Target: a change in volume per atom of -1.60 % for PbSb2O6 (P-31m), within 0.20 %. Calculations with SevenNet-l3i5 in SevenNet 0.13.0 search over pressure. Available settings for runs: 1.5, 3, 4.5 and 6 GPa, and none in between.

At 4.5 GPa, the result is -4.94 %. One run cannot tell which way raises the value. A run at 1.5 GPa gives -1.74 %. That meets the target of -1.60 % within tolerance. The search stops here, after two runs.